**Solving for the strain along [100] under uniaxial stress at which HgCdTe2 (P-4m2) reaches a target density**

The target is a density of 6.839 g/cm³ for HgCdTe2 (P-4m2), within 0.004 g/cm³. The setting to vary is the strain along [100] under uniaxial stress. Each run uses PBEsol in VASP. We can run the calculation at -2, -1, 0, +1 and +2 %, and at no other setting.

We start at 0 %. The result is 6.851 g/cm³.

The value so far is too high. We know that stretching a crystal usually lowers its density. The next setting is therefore +1 %. It gives 6.832 g/cm³.

The settings 0 % and +1 % are neighbours. The target 6.839 g/cm³ lies between their results. Neither result is within the tolerance. The closest is +1 %, with 6.832 g/cm³. A straight line between the two results reaches the target at about +0.6 %.